## Search among crystals of space group P4/mmm for a target Debye temperature

Goal: find among 12 crystals of space group P4/mmm a crystal whose Debye temperature is 477 K, within 20 K. Each candidate was calculated separately with PET-OMat-S in UPET 0.3.1.

Each candidate's volume per atom had been calculated earlier. These values are given below.

| candidate | volume per atom (Å³) |
|---|---|
| YPbBi2 | 30.36 |
| TaNbC2 | 11.33 |
| Sc3GaN4 | 11.19 |
| V2SiN | 11.85 |
| MnFe6Co | 11.32 |
| ZrGeN2 | 12.25 |
| Mn4Co3Pt | 12.54 |
| Fe5Ni2Pt3 | 12.57 |
| Mn2Ni5Pt | 11.93 |
| Ti2MnFe | 13.07 |
| SnPb3Te2S2 | 31.10 |
| SrCoNO2 | 11.66 |

Earlier results for crystals of space group P4/mmm showed that those with a larger volume per atom mostly have a lower Debye temperature. This guided the choice of candidates.

1. The first candidate was Sc3GaN4, and its Debye temperature came out as 778 K.
2. This was too high, so a crystal with a larger volume per atom came next: YPbBi2, whose volume per atom is 30.36 Å³. It gave 124 K.
3. The result fell short of the target, so we went to Ti2MnFe, whose volume per atom of 13.07 Å³ is smaller. It gave 475 K.

It was within the tolerance, so this crystal was the one sought and the search stopped.